Search for a target density among crystals that contain yttrium

Using PBE in VASP, I went through 14 crystals that contain yttrium one at a time to find one with a density of 7.40 g/cm³, allowing 0.20 g/cm³.

The table below gives the known mean atomic mass of each candidate.

| candidate | structure | mean atomic mass (u) |
|---|---|---|
| YGa3N4 | Pm-3m | 44.3 |
| Y2InN3 | I4/mmm | 55.8 |
| Y2GaInN4 | P-42m | 52.3 |
| Li6LaYP4 | P2/m | 32.8 |
| Y4GaN5 | R-3m | 49.5 |
| Y2ScAlN4 | Cm | 38.2 |
| YGaPdO4 | I4mm | 47.0 |
| Y3Ga9Pt2 | Immm | 91.7 |
| BaYO3 | Imma | 54.8 |
| Y2ZrS2N2 | P-6m2 | 51.6 |
| YGaAu | P6_3/mmc | 118.5 |
| La2YAlO6 | P3m1 | 49.0 |
| Sr3YSi8 | R32 | 48.0 |
| LuYBiAs | R3m | 136.9 |

I relied on a trend seen in earlier results for crystals that contain yttrium: a higher mean atomic mass mostly came with a higher density.

I started with La2YAlO6, which gave 5.78 g/cm³.

The result was below the target, so the next candidate needed a higher mean atomic mass. I chose Y3Ga9Pt2 (91.7 u), which gave 8.12 g/cm³.

Since the value was too high, I went for Y2InN3, with a lower mean atomic mass of 55.8 u. It came out at 6.49 g/cm³.

No untried candidate had a mean atomic mass between 55.8 u and 91.7 u, which is where the results and the search rule placed the crystal we were after. I closed the search at that point. The closest value came from Y3Ga9Pt2, at 8.12 g/cm³.